Calculations with PBE, performed in VASP, are used to determine the pressure at which the volume per atom of K3NaCr2O8 (P-3m1) equals 15.39 Å³ to within 0.10 Å³. Calculations are available only at the following settings: 0, 1.5, 3 and 6 GPa.

The search begins at 0 GPa, where the result is 16.70 Å³.
So far the value is too high. It is known that pressure lowers the volume per atom. The search therefore moves to 1.5 GPa, and the result is 15.94 Å³.
A linear estimate from the last two runs places the target near 2.6 GPa. The closest setting available is 3 GPa, which yields 15.34 Å³.
This value satisfies the tolerance, and the search therefore ends.